## Controlling the volume per atom of Ta (bcc) through the biaxial strain in the (111) plane

Which biaxial strain in the (111) plane brings the volume per atom of Ta (bcc) to 18.992 Å³, within 0.020 Å³, was established by successive LAK calculations with VASP. Calculations are available only at -0.5, 0, +0.5 and +1 %, so the search is confined to these settings.

A first run at -0.5 % produces 18.885 Å³.

It is known that stretching a crystal usually gives it more volume. As the result so far was too low, the search continued with +0.5 %, yielding 19.103 Å³.

A straight line through the last two results reaches the target at about -0.01 %. The nearest available setting is 0 %, which gives 18.994 Å³.

That result falls within the tolerance, which brought the search to an end.